The aim is to find the biaxial strain in its plane at which WSeS (single layer) has a maximum zone-centre phonon frequency without LO shift of 382 cm⁻¹, to within 1 cm⁻¹. Calculations use MACE-MPA-0 in MACE 0.3.16. The available runs cover -1.5, 0, +1.5 and +3 % and no other settings.

A first run at 0 % yields 398 cm⁻¹. Too high, but a single run does not tell us the direction. At +1.5 % the result is 390 cm⁻¹.

A straight line through the last two runs reaches the target at about +3.0 %. The nearest available setting is +3 %, which gives 382 cm⁻¹. With this, the target is met and the search is complete.